**The mean nearest-neighbour distance of Al2SbP (P-4m2) as a function of strain along [100] under uniaxial stress**

The question is at which strain along [100] under uniaxial stress the mean nearest-neighbour distance of Al2SbP (P-4m2) reaches 2.4983 Å, within 0.0006 Å. Calculations with PET-OMat-S in UPET answer it. Calculations are available only at -2.4, -1.2, 0, +1.2 and +2.4 %, so the answer must be chosen from these settings.

A first calculation at 0 % yields 2.4935 Å. It is known that stretching a crystal usually moves its atoms apart. The present value is too low, so the search moves to +1.2 % and obtains 2.4969 Å. The last step went the right way but not far enough, so the next run goes further, to +2.4 %. It gives 2.5000 Å. With 2.4983 Å lying between the results for the adjacent settings +1.2 % and +2.4 %, and neither result within the tolerance, no setting qualifies. The result for +1.2 %, 2.4969 Å, is the closest. Linear interpolation suggests about +1.7 % as the setting that would reach the target.